Which of 13 crystals with the Heusler structure that contain palladium has a formation energy of -0.5149 eV/atom, within 0.0200 eV/atom? The formation energy is calculated for one candidate at a time, with PET-MAD-S 1.6 in UPET. Already available for all candidates: the mean atomic mass.

| candidate | mean atomic mass (u) |
|---|---|
| LiIn2Pd | 86 |
| LiPd2Sn | 85 |
| LiCuPd2 | 71 |
| Ag2PdSn | 110 |
| Sc2ZnPd | 65 |
| LiGaPd2 | 72 |
| LiPd2Ge | 73 |
| AuPd2Bi | 155 |
| Zn2AuPd | 109 |
| Hf2ZnPd | 132 |
| AuHgPd2 | 153 |
| InAuPd2 | 131 |
| Zr2ZnPd | 89 |

Guide for this search: among crystals with the Heusler structure that contain palladium, those with a higher mean atomic mass mostly have a higher formation energy. This comes from earlier results.

The search starts with Sc2ZnPd, which gives -0.6759 eV/atom. The value is too low, so the search moves to a higher mean atomic mass. Zr2ZnPd has 89 u, and its result is -0.4063 eV/atom. That is too high. Next comes a crystal with a lower mean atomic mass: LiPd2Ge, at 73 u. It gives -0.5883 eV/atom. The two latest results on a straight line point to a mean atomic mass near 79 u. Of the remaining crystals, LiPd2Sn is closest, with 85 u. It gives -0.6511 eV/atom. The result for LiPd2Sn moved away from the target, against the rule of thumb. The mean atomic mass is not all that counts. The search goes on. To bring the value up, we choose a crystal with a higher mean atomic mass, namely LiIn2Pd (86 u). The result is -0.5215 eV/atom. The target was -0.5149 eV/atom. This crystal meets it. No further candidates are needed.